**Searching crystals that contain germanium for a chosen transverse speed of sound**

Among 11 crystals that contain germanium, one with a transverse speed of sound of 2.55 km/s within 0.10 km/s is the goal. We compute the transverse speed of sound candidate by candidate with SevenNet-0 in SevenNet.

Earlier calculations supply the mean nearest-neighbour distance for all candidates, and the table below lists them.

| candidate | structure | mean nearest-neighbour distance (Å) |
|---|---|---|
| TiGeO4 | Cmmm | 1.9279 |
| GeSn2Pb | Pmm2 | 2.7793 |
| Ge2OF5 | C2/m | 1.8514 |
| Mg2Ge2AsP3 | C2 | 2.4215 |
| GeSnSeS3 | Ima2 | 2.4991 |
| Ba3GeO | Pm-3m | 2.9631 |
| Hf2SiGeO8 | P-1 | 1.8744 |
| Mg2SiGeO6 | Cm | 1.7634 |
| Co2SiGe | P2_1 | 2.3407 |
| MnCu4HgGe2Te8 | Amm2 | 2.6227 |
| Sr4GeSnO8 | C2/m | 2.1138 |

For crystals that contain germanium, earlier results link a larger mean nearest-neighbour distance to a lower transverse speed of sound in most cases, and the search relies on this link. We begin with TiGeO4 and obtain 4.62 km/s. That is too high, so the next candidate has a larger mean nearest-neighbour distance: GeSn2Pb, at 2.7793 Å. It gives 1.07 km/s. A straight line through the last two results puts the target at a mean nearest-neighbour distance of about 2.4244 Å. Of the candidates left, Mg2Ge2AsP3 comes nearest with 2.4215 Å, and it gives 2.44 km/s. The linear estimate from the two latest results points to a mean nearest-neighbour distance near 2.3928 Å. The closest remaining candidate is Co2SiGe, at 2.3407 Å, which yields 2.92 km/s. The search finds no crystal that meets the target. Its rule and the data collected so far limit the mean nearest-neighbour distance of the wanted crystal to the range from 2.3407 Å to 2.4215 Å, but the list of untried candidates contains none in that range. Mg2Ge2AsP3 gives the nearest value, 2.44 km/s.